Among 9 films with (11-20) faces, we looked for one with an ionisation energy of 4.86 eV, within 0.10 eV. The ionisation energy was calculated with r2SCAN in VASP, candidate by candidate. A prior relaxation with LDA supplied the crystal structures. Earlier work had computed the band gap for all candidates. The values follow.

| candidate | crystal structure | film | band gap (eV) |
|---|---|---|---|
| LiBSe2(11-20) | P3m1 | 8.8 Å | 1.585 |
| MgZn3CdS5(11-20) | R3m | 3.8 Å | 3.061 |
| Mg2SeS(11-20) | R3m | 18.2 Å | 3.613 |
| NaSnP(11-20) | P6_3mc | 5.8 Å | 1.099 |
| YScAlN3(11-20) | P3m1 | 9.5 Å | 1.294 |
| Ba2PCl(11-20) | R-3m | 11.4 Å | 1.014 |
| SrAgAs(11-20) | P6_3/mmc | 4.4 Å | 0.878 |
| AlGa4As3P2(11-20) | R3m | 7.8 Å | 1.312 |
| AlGa2Sb3(11-20) | P3m1 | 4.3 Å | 1.378 |

Among films with (11-20) faces, a larger band gap had mostly gone with a higher ionisation energy in earlier results. We used this to choose.

The first candidate was Ba2PCl(11-20). Its ionisation energy came out as 3.01 eV.

Too low. The next candidate needed a larger band gap. MgZn3CdS5(11-20) had 3.061 eV and gave 6.28 eV.

The result was above the target. We chose LiBSe2(11-20), whose band gap was smaller at 1.585 eV. It gave 4.65 eV.

The target window for band gap was set at 1.585 eV to 3.061 eV. It followed from the earlier results and the rule that guided the search. No candidate left untried had a band gap inside it. The nearest value was LiBSe2(11-20)'s, 4.65 eV. The search ended there.